Calculations with r2SCAN in VASP 6.6.1 were used to find the biaxial strain in the (001) plane that brings the mean nearest-neighbour distance of GaCu2Ag (P4/mmm) to 2.5838 Å within 0.0005 Å. The computed settings are restricted to 0, +1, +2 and +3 %.

The search starts at 0 %, with a result of 2.5734 Å. The result is too low. The side of the next step is fixed by the fact that stretching a crystal usually moves its atoms apart, and the run at +2 % gave 2.5785 Å.

The previous change moved the value toward the target without reaching it. Continuing in the same direction, the run at +3 % gives 2.5836 Å. This is within the tolerance, and the search ends after three runs.

The following table lists all runs in chronological order.

```
strain (%),mean nearest-neighbour distance (Å)
0,2.5734
2,2.5785
3,2.5836
```